Here we look for a crystal with an effective electron mass of 0.283 mₑ, within 0.009 mₑ, among 8 crystals that contain gallium. One candidate at a time is calculated with PBE using GPAW 26.7.0. Before we start, let's look at the minimum direct gap of each candidate, as found in earlier calculations.

| candidate | structure | minimum direct gap (eV) |
|---|---|---|
| Al2Ga2SbAs3 | P-4m2 | 0.6 |
| Al2GaSb2As | Pm | 0.4 |
| AlGaCu2Se4 | I-4 | 0.4 |
| AlGaInAs3 | Imm2 | 0.3 |
| LuAl2GaS6 | R3 | 1.8 |
| AlGa3P4 | Cm | 1.5 |
| GaAlN2 | R3m | 2.4 |
| AlGaO3 | R3m | 2.7 |

Here a trend helps: among crystals that contain gallium, a larger minimum direct gap mostly goes with a larger effective electron mass, according to earlier results. This guides which candidate to try next.

We begin with LuAl2GaS6. Its calculated effective electron mass is 0.264 mₑ.

That falls short, so the next candidate is GaAlN2, with a larger minimum direct gap of 2.4 eV. Its result is 0.209 mₑ.

This time the rule of thumb did not hold: GaAlN2 took us further from the target. Clearly the minimum direct gap is not the only factor, so we go on. Because the result is too low, we choose AlGaO3, whose minimum direct gap of 2.7 eV is larger. Its result is 0.278 mₑ.

Here we have found the crystal we wanted, after three runs.